Which thickness of a film with (0001) faces gives SiO2 (P3_121) a mean nearest-neighbour distance of 1.5888 Å, within 0.0007 Å? We find out by calculation with PBEsol in VASP. Only the settings 7.3, 9.1, 10.9 and 12.7 Å are open to us.

At 12.7 Å, the first run yields 1.6020 Å. The first run used an extreme setting. Its value is too high. Only settings on one side remain. The next run uses 10.9 Å. It gives 1.5991 Å.

Right direction, not yet far enough. The run at 7.3 Å yields 1.5885 Å. This falls within the tolerance. No further runs are needed.